We look for a crystal with a transverse speed of sound of 4.001 km/s, allowing 0.100 km/s, among 10 crystals of two elements. One candidate at a time is calculated with LDA in SIESTA 5.4.2. The table below lists each candidate with its mean atomic mass, which is known in advance.

```
candidate             mean atomic mass (u)
NbS (NiAs type)                         62
VN (rock salt)                          32
Co3N4 (Fd-3m)                           33
ZrO2 (P2_1/c)                           41
NbAs (I4_1md)                           84
Mg2Pd (antifluorite)                    52
HgS (wurtzite)                         116
PdTe2 (Pa-3)                           121
PtSn (CsCl type)                       157
GeSn (rock salt)                        96
```

To choose among the candidates, we use what earlier results for crystals of two elements show: a higher mean atomic mass mostly comes with a lower transverse speed of sound.

The first candidate is PdTe2, with a transverse speed of sound of 1.938 km/s. The value is too low. A lower mean atomic mass should help, so NbS (62 u) is next. Its result is 4.040 km/s. This is close enough to 4.001 km/s, so this crystal is the answer to the search.